## Lattice parameter c of Si3Ge3N8 (R-3m) as a function of share of Ge replaced by Zr

The aim is to find the share of Ge replaced by Zr at which Si3Ge3N8 (R-3m) has a lattice parameter c of 14.4673 Å, within 0.0600 Å. Method: PBE in Quantum ESPRESSO. Runs are possible only at the following settings: 0, 33.3, 66.7 and 100 %.

At 66.7 % the result is 14.6507 Å. Too high. One point gives no direction, so the next run is at 100 %, with 14.7905 Å. By a straight line through the last two points, the target lies at about 23 %. 33.3 % is the nearest setting and gives 14.3470 Å. Between 33.3 % and 66.7 % the result crosses 14.4673 Å, yet neither setting lands within the tolerance. No setting in between is available. The nearest result is 14.3470 Å, from 33.3 %. Interpolating linearly gives about 47 %.